Volume per atom of Mg3Sb2 (P-3m1) and the strain along [0001] under uniaxial stress required for a given value

This entry determines, by calculations with LDA in Quantum ESPRESSO, the strain along [0001] under uniaxial stress that brings the volume per atom of Mg3Sb2 (P-3m1) to 24.81 Å³ within 0.02 Å³. Only the settings -1.6, -0.8, 0, +0.8 and +1.6 % may be used for the runs.

At +0.8 %, the starting point, the result is 25.05 Å³. Given that stretching a crystal usually gives it more volume, a value that is too high points towards 0 %. The run at that setting gives 24.93 Å³. The straight line through the two most recent results meets the target at about −0.80 %. The nearest possible setting is −0.8 %, and it gives 24.81 Å³. This falls within the tolerance of the target, so the search ends.